Tuning the uniaxial stress of VWC (Pmn2_1) by strain along [100] under uniaxial stress

We look for the strain along [100] under uniaxial stress at which the uniaxial stress of VWC (Pmn2_1) reaches −6.1 GPa, within 0.6 GPa, using PBE in VASP 6.6.1. Runs can only be done at -1.6, -0.8, +0.8 and +1.6 %.

A first run at +0.8 % returns 3.0 GPa. The value so far is too high. Since more stretching needs more tensile stress, the next run uses −0.8 %, which gives −3.1 GPa. Drawing a straight line through the last two points puts the target near −1.59 %. We run the closest available setting, −1.6 %, and get −6.3 GPa. This lies within the tolerance of the target, so the search ends after three runs.